Finding the thickness of a hydrogen-capped film with (110) faces at which SiGe (zinc blende) reaches a target electron affinity

For SiGe (zinc blende), an electron affinity of 3.40 eV is wanted, within 0.03 eV. The thickness of a hydrogen-capped film with (110) faces that gives it is found from r2SCAN+rVV10 calculations in VASP. For the structures, an earlier relaxation with PBEsol was used. Calculations can be carried out at 3.9, 5.9, 7.8 and 9.8 Å, and at no other settings.

First, 5.9 Å is tried. It gives 3.10 eV.

This result is too low. To find the direction, a second run is needed. At 9.8 Å, it gives 3.38 eV.

The target of 3.40 eV is therefore reached within the tolerance. The search stops here.